## Target basal-plane lattice thermal conductivity at 300 K within crystals of four elements: candidate search

Which of 10 crystals of four elements has a basal-plane lattice thermal conductivity at 300 K of 21 W/(m K), within 1 W/(m K)? Candidates are calculated one after another with PBEsol in the unnamed plane-wave code. Values of Debye temperature already calculated for the candidates are collected in the following table.

```
candidate	structure	elastic Debye temperature (K)
AlGaIn4As6	P3m1	260.9
HfGe2SnO8	I-4	481.9
Al3SbAsP	P3m1	367.9
In3SbAsP	P3m1	229.4
Mg3ZnGe2O8	R-3m	667.2
Ga3SbAsP	P3m1	317.2
CuGeAsSe	R3m	268.8
MgAg2SnSe4	I-42m	175.4
Al3Ga2InSb6	P3m1	248.0
Zn2GeSnAs4	I-4	293.7
```

The choice is guided by a trend seen in earlier results for crystals of four elements: the Debye temperature and the basal-plane lattice thermal conductivity at 300 K mostly rise together.

1. For Al3SbAsP, the first candidate, the basal-plane lattice thermal conductivity at 300 K comes out as 31 W/(m K).
2. Too high. A lower Debye temperature is chosen next, that of MgAg2SnSe4 (175.4 K), which yields 1 W/(m K).
3. A straight line through the last two results puts the target at a Debye temperature of about 303.7 K. Zn2GeSnAs4 comes nearest among those left (293.7 K) and gives 14 W/(m K).
4. A linear estimate from the last two results places the target near a Debye temperature of 357.4 K. The closest remaining candidate, Ga3SbAsP at 317.2 K, yields 20 W/(m K).

This crystal is therefore the one that was sought, and the search ends.